The goal is a volume per atom of 20.2 Å³, with a tolerance of 0.4 Å³, among 11 crystals of two elements. We work through them one by one with PBE calculations in the unnamed code.

The table gives the mean atomic mass for each candidate, which we have already.

```
candidate     structure  mean atomic mass (u)
Si2N               Pnma                 23.39
MgW              P4/mmm                104.07
FeCo5             P-62m                 58.42
SiN             WC type                 21.05
AlAs4            P4/mnc                 65.33
HfSi2          fluorite                 78.22
MgH            P6_3/mmc                 12.66
NaF           CsCl type                 20.99
ZnS         zinc blende                 48.72
Cr2Pd      antifluorite                 70.14
GaGe3        Cu3Au type                 71.90
```

We can lean on what is known for crystals of two elements. There, those with a higher mean atomic mass have mostly shown a larger volume per atom, and this guides the choice.

We start with NaF, and its volume per atom comes out at 11.8 Å³.

The result is below the target, so we pick a crystal with a higher mean atomic mass, namely HfSi2 at 78.22 u, and get 20.4 Å³.

This result falls within the tolerance, which makes this crystal the one being looked for.